**A target ionisation energy sought within films with (11-20) faces that contain sulfur**

The question addressed here is which of 12 films with (11-20) faces that contain sulfur reaches an ionisation energy of 5.72 eV, with a tolerance of 0.07 eV. It is answered by calculating the ionisation energy with PBE in VASP, candidate by candidate. The table below shows the band gap of each candidate, as obtained in earlier calculations.

| candidate | crystal structure | film | band gap (eV) |
|---|---|---|---|
| Zn3CdS4(11-20) | P3m1 | 5.9 Å | 2.357 |
| MgHg4S5(11-20) | R3m | 8.4 Å | 1.045 |
| Hg3TeSeS(11-20) | P3m1 | 4.5 Å | 1.203 |
| CdPb3S4(11-20) | R-3m | 8.3 Å | 1.646 |
| NaBiS2(11-20) | R-3m | 6.1 Å | 0.572 |
| Cd4HgS5(11-20) | R3m | 4.2 Å | 1.866 |
| Zn2SeS(11-20) | P3m1 | 9.9 Å | 2.137 |
| La2Se2S(11-20) | P-6m2 | 9.3 Å | 1.263 |
| Y4CdAs4S(11-20) | R3m | 9.0 Å | 1.141 |
| Mg2SeS(11-20) | P3m1 | 10.4 Å | 3.020 |
| Zn4CdTeS4(11-20) | R3m | 6.0 Å | 1.906 |
| CdZnS2(11-20) | R3m | 4.0 Å | 2.397 |

The search is guided by earlier results for films with (11-20) faces that contain sulfur: in these, a larger band gap is mostly accompanied by a higher ionisation energy.

1. The first candidate is La2Se2S(11-20), whose ionisation energy comes out as 3.93 eV.
2. Too low. The search turns to Mg2SeS(11-20), whose band gap of 3.020 eV is larger, and finds 6.29 eV.
3. A straight line through the last two results puts the target at a band gap of about 2.596 eV. Among the remaining candidates, CdZnS2(11-20) comes nearest, with 2.397 eV, and it gives 6.09 eV.
4. Too high, so Zn2SeS(11-20) is tried next, with a smaller band gap of 2.137 eV. Its result is 5.89 eV.
5. A linear estimate from the two most recent results places the target near a band gap of 1.916 eV. The closest remaining candidate is Zn4CdTeS4(11-20) (1.906 eV), which yields 5.68 eV.

This lies within the tolerance around the target of 5.72 eV, so this crystal is the one sought. The search required five runs.